Target strain normal to the plane of H2C6S2I2O (P-1) reached through the biaxial strain in the (100) plane

The aim is a strain normal to the plane of 0.8 % for H2C6S2I2O (P-1), within 0.1 %. The biaxial strain in the (100) plane required is searched for with r2SCAN+rVV10 in the unnamed plane-wave code. No settings other than -1, -0.5, +0.5 and +1 % were considered in the runs.

The search is started at -0.5 %, which gives 0.4 %. So far the value is too low. -1 % is tried next, since a crystal that is stretched in a plane usually gets thinner across it. It gives 0.8 %. The target is thus met within the tolerance after two runs.